**Locating a prescribed degree of spin polarisation near the Fermi level among crystals of four elements**

Among 15 crystals of four elements, a crystal is sought whose degree of spin polarisation near the Fermi level lies within 3.0 % of 21.5 %. The degree of spin polarisation near the Fermi level is obtained candidate by candidate from SCAN calculations in VASP. All calculations start from structures that had previously been relaxed with PBE. The search can draw on the mean atomic mass, which is known for each candidate and listed below.

```
candidate    structure  mean atomic mass (u)
RbMnCuN2         P-4m2                    46
Fe3GeS4O         P-6m2                    43
Fe2CoNi2Pt3       Pmm2                   109
AlInCo4Ru2        R-3m                    72
MnCoCu3Pd3       P-4m2                    78
Sr2RuSnO6       P4/mmm                    49
HfCrCN             R3m                    64
FeRhBiAs          P3m1                   111
Mn2CoAuSb2         R3m                   102
LaV2AgO6        P4/mmm                    44
MnFeNiPt          Pmmm                    91
CoNiPdPt          P4mm                   105
FeCoNiPt          Pmmm                    92
LiMnC2O6           R32                    18
ScRuBi2O6           R3                    66
```

Within crystals of four elements, earlier results suggest that the degree of spin polarisation near the Fermi level is mostly lower where the mean atomic mass is higher. The candidates are chosen with this in mind.

The first candidate is LaV2AgO6, whose degree of spin polarisation near the Fermi level comes out as 99.8 %. The last result is too high, so a crystal with a higher mean atomic mass was taken next: FeRhBiAs, with a mean atomic mass of 111 u. It gave 19.8 %. The result matches the target of 21.5 %, so this is the crystal that was looked for.